# Search over biaxial strain in the (0001) plane for a wanted in-plane stress of ZnS (P6_3mc)

What biaxial strain in the (0001) plane brings the in-plane stress of ZnS (P6_3mc) to 2.614 GPa, within 0.300 GPa? This was settled by calculations with r2SCAN, using VASP 6.6.1. Only -1.6, -0.8, +0.8 and +1.6 % are available as settings for these runs.

A value of −2.647 GPa was obtained from the first run, at −1.6 %.

It is known that more stretching needs more tensile stress. With the current value too low, the search was therefore moved to +0.8 %, where 1.318 GPa was found.

A straight line through the last two runs reaches the target at about +1.58 %. The nearest available setting, +1.6 %, was run next and gave 2.592 GPa.

This lies within the tolerance, and the search was stopped after three runs.